Selection of a crystal with a given band gap from crystals that contain germanium

For 13 crystals that contain germanium, the band gap is computed one by one with PW91 using SIESTA 5.4.2, until a value of 1.4 eV within 0.1 eV is found. Structural relaxation was carried out in advance with PBEsol.

Each candidate is listed with its mean atomic mass, which is known beforehand.

| candidate | structure | mean atomic mass (u) |
|---|---|---|
| GeSn3O8 | Immm | 46 |
| Ge2SnPb | P-4m2 | 118 |
| PdPtSiGe | Pmc2_1 | 101 |
| Si7Ge | Cm | 34 |
| Zr3GeO8 | P-4m2 | 40 |
| HfTiGe2 | Cmmm | 93 |
| SiGeSn4O8 | P3m1 | 50 |
| Pt4SiGe3 | Pm | 128 |
| AlAgGe2O6 | R-3 | 38 |
| Mg2ZrGeO6 | Pmm2 | 31 |
| Si5GeN8 | Pm | 23 |
| Hf2SiGeO8 | Pm | 49 |
| SiGe2Sn | R3m | 73 |

The choice is guided by earlier results for crystals that contain germanium, in which the band gap is mostly smaller where the mean atomic mass is higher. The first candidate is Mg2ZrGeO6, and its band gap comes out as 2.5 eV. Since the result is too high, a higher mean atomic mass is required. The candidate SiGe2Sn (73 u) gives 0.0 eV. By a straight line through the last two points, the target lies near a mean atomic mass of 49 u. Hf2SiGeO8, with 49 u, comes closest and gives 2.5 eV. A straight line through the last two results puts the target at a mean atomic mass of about 60 u. Of the remaining candidates, SiGeSn4O8 comes nearest (50 u) and gives 1.4 eV. This is the crystal that was sought, and the search ends after four runs.